Which of the crystals with the cubic perovskite structure that contain bromine has the wanted band gap

The target is a band gap of 3.68 eV, within 0.10 eV, and the candidates are 10 crystals with the cubic perovskite structure that contain bromine. Calculations with PBE in the unnamed code are run for one of them at a time. Earlier calculations give the volume per atom of each candidate, as listed below.

<table>
<tr><th>candidate</th><th>volume per atom (Å³)</th></tr>
<tr><td>HfBiBr3</td><td>30.11</td></tr>
<tr><td>NaMgBr3</td><td>30.01</td></tr>
<tr><td>MoBrF3</td><td>19.27</td></tr>
<tr><td>ZnTlBr3</td><td>29.26</td></tr>
<tr><td>RbSrBr3</td><td>43.17</td></tr>
<tr><td>BaTlBr3</td><td>49.42</td></tr>
<tr><td>BaNaBr3</td><td>49.08</td></tr>
<tr><td>KMnBr3</td><td>30.87</td></tr>
<tr><td>KSrBr3</td><td>42.87</td></tr>
<tr><td>NaSrBr3</td><td>42.37</td></tr>
</table>

In earlier results for crystals with the cubic perovskite structure that contain bromine, the volume per atom and the band gap mostly rise together: a larger volume per atom tends to come with a larger band gap. This informs which candidate we take. The search begins with RbSrBr3, whose band gap turns out to be 3.88 eV. Too high. The next candidate, NaSrBr3, has a smaller volume per atom of 42.37 Å³ and gives 2.96 eV. We are below the target, so we move to a larger volume per atom and take KSrBr3 (42.87 Å³). The result is 3.72 eV. The search is complete after three runs, since this crystal meets the requirement.